This search asks at which share of Cd replaced by Ba the maximum zone-centre vibration frequency of CdF2 (fluorite) reaches 371.93 cm⁻¹, within 4.00 cm⁻¹. PBEsol calculations in VASP answer it. For this question, the data set offers runs at 0, 25, 50, 75 and 100 % and nowhere else.

Starting at 100 %, the calculation gives 318.91 cm⁻¹.

A value that is too low at the outermost setting leaves only one direction open. The search therefore tries 50 % next and obtains 371.13 cm⁻¹.

With this result inside the tolerance, the search is complete.